Finding a crystal with the required effective hole mass among crystals of two elements

Problem: which of the 14 crystals of two elements has an effective hole mass of 0.335 mₑ, to within 0.040 mₑ? The effective hole mass is calculated with LDA in FLEUR, one candidate at a time. All structures were first relaxed using PBEsol. From earlier calculations, the band gaps of the candidates are as follows.

```
candidate,structure,band gap (eV)
LiBr,rock salt,4.860
BaCl2,fluorite,5.273
Ga2S3,R-3c,0.419
CaCl2,fluorite,4.511
BN,zinc blende,4.349
Cu2O,Pn-3m,0.584
PbCl2,fluorite,3.116
CaTe,rock salt,1.332
GaP,zinc blende,1.432
MgTe,zinc blende,2.241
ZnTe,wurtzite,1.117
Li3Sb,Fm-3m,0.743
CsH,rock salt,1.875
CdS,wurtzite,0.935
```

We are guided by earlier results for crystals of two elements: where the band gap is larger, the effective hole mass is mostly larger as well.

We begin with CaCl2, which gives 0.885 mₑ. Too high. We therefore take CsH, whose band gap is smaller (1.875 eV), and obtain 0.591 mₑ. Too high, so Cu2O is tried next, with its smaller band gap of 0.584 eV. Result: 0.347 mₑ. We have found the crystal matching 0.335 mₑ, after three runs.